We sought the biaxial strain in the (0001) plane at which the in-plane stress of Y2Ni2BiSb (R3m) reaches 2.2 GPa, within 0.5 GPa, using PET-OMat-S calculations in UPET. Runs can be carried out only at -3, -1.5, +1.5 and +3 %, with no intermediate settings.

The first run, at -3 %, gives -5.2 GPa. So far the value is too low. It is known that more stretching needs more tensile stress, and the search therefore continues with +1.5 %, for which we obtain 2.3 GPa. This value is within the tolerance, so the search ends after two runs. Interpolated between the runs, the setting giving precisely 2.2 GPa lies at about +1.44 %.